## Screening crystals of space group P3m1 that contain arsenic for a given lattice parameter a

Among 10 crystals of space group P3m1 that contain arsenic, we look for one with a lattice parameter a of 4.0965 Å, within 0.0100 Å. Each candidate is calculated in turn with SevenNet-0+D3(BJ) in SevenNet 0.13.0.

Each candidate's mean atomic mass is already available, as listed here.

| candidate | mean atomic mass (u) |
|---|---|
| GaInAsP | 72.61 |
| GaAlAs2 | 61.64 |
| Al3SbAs2 | 58.76 |
| CaInAs | 76.61 |
| AlGa3In2As6 | 76.28 |
| Al2GaAs3 | 58.08 |
| Al2GaAs2P | 50.75 |
| Bi5AsTe3Se3 | 144.96 |
| BaInAs | 109.02 |
| SrInAs | 92.45 |

The choice of candidate follows a pattern seen earlier for crystals of space group P3m1 that contain arsenic. Where the mean atomic mass is higher, the lattice parameter a is mostly larger as well.

For GaInAsP, calculated first, the result is 4.0692 Å. Since the value falls short of the target, AlGa3In2As6 follows, with a higher mean atomic mass of 76.28 u. It yields 4.1047 Å. This result lies within the tolerance, which identifies the crystal being searched for.